### The biaxial strain in the (0001) plane at which Si4SnC5 (P3m1) reaches the wanted mean nearest-neighbour distance

For Si4SnC5 (P3m1), we want a mean nearest-neighbour distance of 1.906 Å (within 0.001 Å) and ask which biaxial strain in the (0001) plane gives it. Calculations with PBEsol in Quantum ESPRESSO were used to find out. Our choice was restricted to the settings we could actually run, which were -0.8, 0, +0.8 and +1.6 %.

We started at 0 % and got 1.900 Å. Our current value is too low. From physics we expect that stretching a crystal usually moves its atoms apart. Following that, we chose +1.6 %, and it gave 1.906 Å. With 1.906 Å at +1.6 %, the target is met. Altogether this took two runs.